The question is which biaxial strain in the (001) plane gives ScAl2GaN4 (P-42m) a maximum zone-centre phonon frequency without LO shift of 683.48 cm⁻¹, with a tolerance of 0.90 cm⁻¹. Runs with PW91 in VASP 6.6.1 settle it. The calculations cover only the settings 0, +1.2, +2.4 and +3.6 %.

At 0 %, the starting point, the calculation yields 690.94 cm⁻¹. An extreme setting starts the search, and its result exceeds the target. This leaves candidates on one side only. Among them, +1.2 % comes next and gives 683.47 cm⁻¹. The value falls within the tolerance, which concludes the search.